This section searches for the strain along [1-100] under uniaxial stress that brings the Fermi velocity of TiS2 (CdI2 type) to 4.25 ×10⁵ m/s, within 0.03 ×10⁵ m/s. All runs use LDA in CP2K 2026.2. We can only run the calculations at -2.4, -1.2, 0, +1.2 and +2.4 %.

At 0 %, our first run yields 3.94 ×10⁵ m/s. This is too low, and one run does not show which way to move, so we make a second run at -1.2 %. It gives 4.09 ×10⁵ m/s.

Drawing a straight line through the last two results, we place the target at about -2.5 %. At -2.4 %, the nearest setting we can use, the result is 4.23 ×10⁵ m/s. This meets the target of 4.25 ×10⁵ m/s within the tolerance, and the search finishes after three runs.